### GaAlN2 (R3m): the strain along [1-100] under uniaxial stress required for a specified volume per atom

We searched for the strain along [1-100] under uniaxial stress that brought the volume per atom of GaAlN2 (R3m) to 10.89 Å³, within 0.01 Å³, using PBEsol calculations performed with VASP 6.6.1. The grid of settings comprised -1, -0.5, 0, +0.5 and +1 % only.

A first calculation was made at 0 % and gave 10.92 Å³.

Because stretching a crystal usually gives it more volume, and the result up to that point was too high, -0.5 % was chosen next. It gave 10.89 Å³.

The result met the target of 10.89 Å³ within the tolerance, so no further runs were made.